In this part we want to find which of 12 crystals that contain cadmium has a Debye temperature of 297.91 K, within 7.00 K. The Debye temperature is calculated for one candidate at a time with PET-OMat-S in UPET. We start from the volumes per atom of the candidates, which were calculated before:

| candidate | structure | volume per atom (Å³) |
|---|---|---|
| Cd5TeSe2S2 | I-4m2 | 29.52 |
| Be4CdSe5 | I-4m2 | 19.48 |
| BeCdSeS | Cm | 21.32 |
| ScAlCdCu | F-43m | 17.53 |
| SrCdSn2P4 | I-4 | 28.87 |
| CdCu2O3 | P6_3mc | 13.28 |
| ZnCd2CuO4 | P3m1 | 14.43 |
| CdAg2SiTe4 | Aem2 | 32.81 |
| CdGeSn4Se3S3 | P2/m | 25.01 |
| CdPbSeS | P4/mmm | 25.61 |
| MgCdCuO3 | Cmcm | 12.66 |
| Zn6Cd2TeSeS6 | Pm | 23.21 |

To pick candidates, we used a trend from earlier results for crystals that contain cadmium. There, a larger volume per atom mostly comes with a lower Debye temperature.

We started with CdPbSeS, which gives 222.64 K. This is lower than we want, so we went to ScAlCdCu, whose volume per atom of 17.53 Å³ is smaller. We get 307.27 K. A straight line through the last two results puts the target at a volume per atom of about 18.42 Å³. Of the candidates left, Be4CdSe5 comes nearest (19.48 Å³), and it gives 355.62 K. For Be4CdSe5, the result moved away from the target, against the rule of thumb, so the volume per atom is not all that counts. We carried on with the search. Since the value exceeds the target, CdGeSn4Se3S3 was taken next because of its larger volume per atom of 25.01 Å³. The result is 232.82 K. Drawing a straight line through the two latest results, we expect the target near a volume per atom of 22.08 Å³. The closest remaining candidate is BeCdSeS at 21.32 Å³, which gives 298.24 K. Since this is within the tolerance of the target, we can stop here.